For Si4SnC5 (P3m1), the biaxial strain in the (0001) plane required to bring the minimum direct gap to 2.17 eV, within 0.01 eV, was established by a series of PBEsol calculations with VASP. The available settings are restricted to -0.8, 0, +0.8 and +1.6 %.

A value of 2.11 eV resulted from the initial run at 0 %. The first result is below the target, so a second point at +0.8 % was calculated to find the direction of change. A value of 2.15 eV was obtained. A further step in the same direction was taken to +1.6 %, because the previous one had fallen short. This gave 2.17 eV. The target of 2.17 eV is thus met within the tolerance, and the search was concluded after three runs.